Density of NiS (rock salt) as a function of biaxial strain in the (001) plane

For NiS (rock salt), the biaxial strain in the (001) plane is sought that gives a density of 5.952 g/cm³ to within 0.009 g/cm³. Each setting is evaluated with PBEsol in VASP. Runs can be carried out at -1, -0.5, 0, +0.5 and +1 %, and at no other settings.

The search begins at 0 %, where the result is 5.978 g/cm³. Given that stretching a crystal usually lowers its density, and that the present value is too high, the setting +0.5 % follows. Its result is 5.935 g/cm³. The target 5.952 g/cm³ falls between the results for 0 % and +0.5 %, which are adjacent settings. Both miss the tolerance. Closest: +0.5 %, at 5.935 g/cm³. A straight line between the two results crosses the target near +0.30 %.